We are given 13 crystals of space group Pm-3m that contain nitrogen and wish to find one whose elastic constant C11 lies within 20.00 GPa of 211.81 GPa. The elastic constant C11 is computed for a single candidate at a time, with PET-MAD-S 1.6 in UPET 0.3.1. The following table lists the mean nearest-neighbour distance of the candidates, as found in earlier calculations.

```
candidate  mean nearest-neighbour distance (Å)
Y3CuN                                   2.5642
Sc3AgN                                  2.3774
Mg3GaN                                  2.3068
Ca3NF3                                  2.3954
Hf4CN3                                  2.2798
Sc3ZrN4                                 2.2556
Ti4BN3                                  2.1512
ZrHf3N4                                 2.2738
Y3MgN                                   2.6359
YSc3N                                   2.5069
Ti4C3N                                  2.1580
Ga3InN4                                 2.1739
Zr4C3N                                  2.3432
```

Previous results for crystals of space group Pm-3m that contain nitrogen suggest that a larger mean nearest-neighbour distance generally accompanies a lower elastic constant C11. The choice of candidate is guided by this.

The search opens with YSc3N, which gives 74.04 GPa.

The result is below the target. The next candidate should have a smaller mean nearest-neighbour distance, and Ca3NF3, at 2.3954 Å, gives 184.45 GPa.

A straight line through the last two results puts the target at a mean nearest-neighbour distance of about 2.3678 Å. Of the candidates left, Sc3AgN (2.3774 Å) comes nearest, and it gives 204.43 GPa.

That matches the target of 211.81 GPa, so this crystal is the one sought.